The aim is to find, among 13 crystals that contain selenium, a crystal with a volume per atom of 30.910 Å³ within 0.200 Å³. Candidates are calculated one after another with PBEsol in VASP 6.6.1.

Each candidate is listed here with its mean atomic mass, which needs no new calculation.

| candidate | structure | mean atomic mass (u) |
|---|---|---|
| BaAg2Se2 | P-3m1 | 102 |
| ZnCuAgSnSe4 | C2 | 84 |
| Zn4SnTe4Se | Cm | 97 |
| MgAlGaSe4 | I-4 | 62 |
| Al2Cu2TeSeS2 | P1 | 56 |
| Mg3Hg3SeS5 | P31m | 76 |
| AlCuSe2 | Pmn2_1 | 62 |
| CdHg2PbSe4 | P3m1 | 130 |
| ZrHfSe4 | Pc | 98 |
| MgZnCd2Se4 | Pm | 79 |
| HgSnPbSe3 | P3m1 | 127 |
| Li2NbSbSe6 | R-3 | 70 |
| TaVCu6Se8 | P-4m2 | 78 |

Earlier results for crystals that contain selenium show that those with a higher mean atomic mass mostly have a larger volume per atom. This guides the choice of candidates.

We start with TaVCu6Se8, which gives 21.477 Å³. The value falls short of the target, so the next choice is CdHg2PbSe4, whose mean atomic mass is higher at 130 u. Its result is 30.956 Å³. That matches the target of 30.910 Å³, so this is the crystal that was sought.